Search log for LiAuF6 (R-3): which biaxial strain in the (0001) plane gives a strain normal to the plane of 1.070 %, with a tolerance of 0.100 %? Each point is an r2SCAN calculation in the unnamed plane-wave code. We can run at -1.6, -0.8, +0.8 and +1.6 %, with nothing in between.

At -0.8 %, the first calculation returns 0.549 %. Current result is too low, and a crystal that is stretched in a plane usually gets thinner across it. That points to -1.6 %, which comes out at 1.128 %. That is within tolerance, so the search stops here.